The strain along [0001] under uniaxial stress at which Zr2HfCN2 (P3m1) attains a transverse strain of -0.340 %, within 0.060 %, is sought through calculations with PBEsol in VASP 6.6.1. Values exist only at -2.4, -1.2, +1.2 and +2.4 %, with no intermediate settings.

Run one, at -2.4 %, gives 0.618 %.

The value so far is too high. Since a crystal that is stretched in one direction usually shrinks across it, the next run uses +1.2 %, which gives -0.307 %. As this lies within the tolerance, no further runs are needed. The search took two runs.